Which of the crystals of space group R3c has the target formation energy?

Using r2SCAN in VASP, we go through 13 crystals of space group R3c one by one, looking for a formation energy of -1.76 eV/atom within 0.10 eV/atom.

Below is the mean nearest-neighbour distance of each candidate, as found in earlier calculations.

\begin{tabular}{lr}
\hline
candidate & mean nearest-neighbour distance (Å) \\
\hline
TiVO3 & 1.95 \\
CrSbO3 & 1.98 \\
LiTaO3 & 1.94 \\
ScInO3 & 2.08 \\
Cu3AsSe3 & 2.43 \\
AlGaO3 & 1.88 \\
ScAlO3 & 1.91 \\
GaInS3 & 2.41 \\
LiTaSe3 & 2.48 \\
Ag3PS3 & 2.27 \\
LiTaS3 & 2.36 \\
RuBiO3 & 2.11 \\
NiSnO3 & 2.04 \\
\hline
\end{tabular}

In earlier results for crystals of space group R3c, the ones whose mean nearest-neighbour distance is larger mostly have a formation energy that is higher, so the mean nearest-neighbour distance is a useful guide here.

To start, we calculate TiVO3 and get -3.00 eV/atom.

Too low a value calls for a larger mean nearest-neighbour distance. The candidate RuBiO3, with 2.11 Å, is calculated next and gives -1.09 eV/atom.

From a straight line through the last two results, the target lies at a mean nearest-neighbour distance of about 2.05 Å. The best match left is NiSnO3, with 2.04 Å, and it gives -1.60 eV/atom.

The linear estimate from the last two results is a mean nearest-neighbour distance of about 2.02 Å. We take CrSbO3, at 1.98 Å the nearest one left, and get -1.82 eV/atom.

That fits the target of -1.76 eV/atom, so this crystal is the answer.